**Search among crystals of space group P3m1 that contain oxygen for a target effective electron mass**

Which of 15 crystals of space group P3m1 that contain oxygen has an effective electron mass of 0.480 mₑ, within 0.030 mₑ? The effective electron mass is calculated with PBE in GPAW 26.7.0, one candidate at a time. Known values of the band gap, from previous calculations, for all candidates:

```
candidate     band gap (eV)
Si3CO8                  5.0
SiGeSn4O8               1.4
La2LuYO6                4.1
Mg3Zn3Cd2O8             0.7
BaZr2TiPb2O9            2.6
SiC3O8                  2.1
LaY2ScO6                3.5
Ba2SrHfTi2O9            2.2
Ba2SO                   2.3
Ba3SrTaNbO9             3.1
BaSr2Ti3O9              2.3
YAlO3                   2.6
CaZn2O3                 1.1
LuScO3                  3.6
CuScO2                  1.3
```

The search is guided by earlier results for crystals of space group P3m1 that contain oxygen, in which a larger band gap mostly came with a larger effective electron mass.

1. First, LaY2ScO6 is calculated. Result: 1.316 mₑ.
2. The result exceeds the target. Next comes Mg3Zn3Cd2O8, whose band gap is smaller at 0.7 eV. Result: 0.194 mₑ.
3. A straight line through the two latest results gives a band gap of about 1.4 eV. SiGeSn4O8 comes nearest with 1.4 eV, and its result is 1.057 mₑ.
4. A straight line through the last two results puts the target at a band gap of about 0.9 eV. Of the remaining candidates, CaZn2O3 comes nearest (1.1 eV) and gives 0.249 mₑ.
5. By a linear estimate, the target corresponds to a band gap of about 1.2 eV. Among the remaining crystals, CuScO2 at 1.3 eV is closest. It gives 0.489 mₑ.

This matches 0.480 mₑ within the tolerance. The search ends here.